### ZnCdSe2 (P3m1): the biaxial strain in the (0001) plane for a given density

At which biaxial strain in the (0001) plane does the density of ZnCdSe2 (P3m1) reach 5.48 g/cm³, within 0.01 g/cm³? Calculations with PBEsol in VASP answer this. The available settings are limited to -0.5, 0, +0.5 and +1 %.

The search starts at 0 %. The result is 5.52 g/cm³.

So far the value is too high. It is known that stretching a crystal usually lowers its density. This points to +0.5 % as the next setting. The result is 5.49 g/cm³. This is within the tolerance. The search ends.